**Reaching a target surface energy for LiC6 (P6/mmm) by varying the thickness of a film with (10-10) faces**

At which thickness of a film with (10-10) faces does the surface energy of LiC6 (P6/mmm) reach 4.055 J/m², within 0.006 J/m²? We answer this with PBEsol calculations in the unnamed code. The calculations are limited to a fixed set of settings, namely 3.7, 7.5, 11.2 and 14.9 Å.

At 11.2 Å, the starting point, the result is 4.066 J/m². Since the result is too high and the direction is not yet known, a second run at 14.9 Å is needed. It yields 4.068 J/m². The result went in the wrong direction. A run at 7.5 Å, on the other side, gives 4.051 J/m². This meets the tolerance, and the search ends here, having taken three runs in total.